**Finding the biaxial strain in the (0001) plane at which Ag2PbAsI (P3m1) reaches a given band gap**

Calculations with PBEsol in GPAW are used to find a biaxial strain in the (0001) plane for Ag2PbAsI (P3m1). At that setting, the band gap should equal 0.398 eV within 0.006 eV. Runs are possible at -1.5, -0.75, 0, +0.75 and +1.5 %, and at no other setting.

At -0.75 %, the starting point, the value is 0.360 eV. This is too low. One run does not show which way to go. A second run is therefore made at +0.75 %. It gives 0.297 eV.

Drawing a straight line through the last two points, we expect the target near -1.65 %. The run at -1.5 %, the nearest setting, gives 0.400 eV. The target of 0.398 eV is thus met. The search required three runs.